At what biaxial strain in the plane normal to [001] does the shortest interatomic distance of BN (P6_3/mmc) reach 1.444 Å, to within 0.002 Å? We answer this with calculations using PBEsol in the unnamed plane-wave code. The setting cannot be varied freely here, because results can be obtained at -4.27, -1.83, -0.31, 0 and +3.26 % and at no other values.

The first run, at -4.27 %, gives 1.382 Å. At this stage the value is too low. It is known that stretching a crystal usually moves its atoms apart, and so the setting -1.83 % should bring the value closer to the target. The run gives 1.417 Å. From a linear estimate through the last two runs, the target should lie near +0.05 %. The closest setting on offer is 0 %, which gives 1.444 Å. This is within the tolerance of the target, so the search ends here.